## Pressure as a route to a target lattice parameter c in Ge3C (R3m)

To find the pressure that brings the lattice parameter c of Ge3C (R3m) to 18.01 Å within 0.02 Å, runs with PBE in Quantum ESPRESSO are made at several settings. Runs could be performed at 0, 4, 8 and 12 GPa and at no other settings.

The search begins at 4 GPa, which gives 18.20 Å. The value so far was too high. Since pressure usually shortens the lattice parameters, the next run moved to 12 GPa, which gave 17.98 Å. With the target bracketed by the runs at 4 GPa and 12 GPa, the next choice is 8 GPa. It gives 18.06 Å. For the neighbouring settings 8 GPa and 12 GPa, the results fall on either side of 18.01 Å and both lie outside the tolerance. 12 GPa is the closer, with 17.98 Å. A straight line between the two results meets the target at about 10.5 GPa.